### Target density of states near the Fermi level for Fe (fcc) and the strain along [110] under uniaxial stress that yields it

This entry searches for the strain along [110] under uniaxial stress at which Fe (fcc) has a density of states near the Fermi level of 1.225 states/eV per atom, within 0.010 states/eV per atom. All runs use LDA (VWN) in FLEUR. Structures were relaxed with r2SCAN before these calculations. Runs are available only at -1.5, -1, -0.5 and 0 %.

Run 1 at 0 % gives 1.519 states/eV per atom. Since the first value was too high and came from an end setting, the search can only move one way. It moves to -1 %, which gives 1.194 states/eV per atom. Since the target falls between the runs at -1 % and 0 %, -0.5 % is tried next. It gives 1.219 states/eV per atom. This is within the tolerance. The search ends. By interpolation between runs, the setting for exactly 1.225 states/eV per atom is about -0.490 %.